At what pressure does the lattice parameter a of Y2GaInO6 (P-6m2) reach 3.628 Å, within 0.002 Å? We answer this with PBE calculations in VASP. Runs are limited to 0, 1.5, 3 and 6 GPa, and no intermediate settings are available.

The first run, at 3 GPa, gives 3.606 Å. So far the value is too low. It is known that pressure usually shortens the lattice parameters. The search therefore moves to 0 GPa, which gives 3.628 Å. With this, the target of 3.628 Å is met within the tolerance, and the search stops here.